### The Young's modulus across crystals that contain carbon and the search for a target value

Among 13 crystals that contain carbon, which one reaches a Young's modulus of 105.13 GPa, within 10.00 GPa? We calculate the Young's modulus with PET-OMat-S in UPET 0.3.1, candidate by candidate. For each candidate, earlier calculations provide the formation energy. These values are collected below.

```json
[
  {"candidate": "Nb4C3N2", "structure": "C2/m", "formation energy (eV/atom)": -0.4325},
  {"candidate": "Ta4CN2", "structure": "I-4m2", "formation energy (eV/atom)": -0.8627},
  {"candidate": "TiTaNbC3", "structure": "P-3m1", "formation energy (eV/atom)": -0.7132},
  {"candidate": "Si5Sn2C", "structure": "P-42m", "formation energy (eV/atom)": 0.3472},
  {"candidate": "Ta4Nb3C7", "structure": "R-3m", "formation energy (eV/atom)": -0.5921},
  {"candidate": "TiSiC2", "structure": "Cm", "formation energy (eV/atom)": -0.1087},
  {"candidate": "Ta2W4CN5", "structure": "P3m1", "formation energy (eV/atom)": -0.4245},
  {"candidate": "ZrTa5C6", "structure": "P-3m1", "formation energy (eV/atom)": -0.7045},
  {"candidate": "Nb5C2N3", "structure": "C2/m", "formation energy (eV/atom)": -0.7983},
  {"candidate": "Si2GeSnC2", "structure": "Imm2", "formation energy (eV/atom)": 0.2306},
  {"candidate": "Sc3SnC", "structure": "Pm-3m", "formation energy (eV/atom)": -0.8145},
  {"candidate": "Hf3CN2", "structure": "C2/m", "formation energy (eV/atom)": -1.5899},
  {"candidate": "Si4SnC5", "structure": "R3m", "formation energy (eV/atom)": 0.0542}
]
```

Earlier results for crystals that contain carbon show a trend. Those with a higher formation energy mostly have a lower Young's modulus. We use this to guide the choice. The first candidate is TiTaNbC3. Its Young's modulus comes out as 438.90 GPa. We are above the target. We pick a crystal with a higher formation energy. That is Si2GeSnC2, with 0.2306 eV/atom, and it gives 151.42 GPa. The last result is too high. So the next candidate has a higher formation energy: Si5Sn2C, at 0.3472 eV/atom. It gives 84.27 GPa. The search ends here without a match. From the results so far and the rule that guided the search, the wanted crystal should have a formation energy between 0.2306 eV/atom and 0.3472 eV/atom. None of the untried candidates has a formation energy in that range. The closest result was that of Si5Sn2C, at 84.27 GPa.